**Screening crystals of space group F-43m by formation energy**

We ask which of 11 crystals of space group F-43m has a formation energy of −2.5552 eV/atom, within 0.1000 eV/atom. We compute the formation energy for one candidate at a time with PBE in VASP. Known values of the mean nearest-neighbour distance, from earlier calculations, are listed for each candidate in the table.

\begin{tabular}{lr}
\hline
candidate & mean nearest-neighbour distance (Å) \\
\hline
NaGaCd2 & 3.0802 \\
TiAlCo4 & 2.4694 \\
ZrHfAlFe & 2.8035 \\
SrZrTiFeO6 & 2.1368 \\
NaLiTi4O8 & 2.0268 \\
KNbCdWO6 & 2.1460 \\
Al4CdSnO8 & 2.0061 \\
BaZrSnPbO6 & 2.2599 \\
ZnCuRh4O8 & 2.0387 \\
Li4CoF7 & 1.8551 \\
MnNiPdGe & 2.6142 \\
\hline
\end{tabular}

Previous results on crystals of space group F-43m indicate that the formation energy is mostly higher where the mean nearest-neighbour distance is larger. The search relies on this trend.

Our first candidate, ZnCuRh4O8, yields −0.8246 eV/atom.

The result is too high. We therefore pick a crystal with a smaller mean nearest-neighbour distance: Li4CoF7, at 1.8551 Å. It gives −2.5488 eV/atom.

The search is complete after two runs, as this crystal meets the target within the tolerance.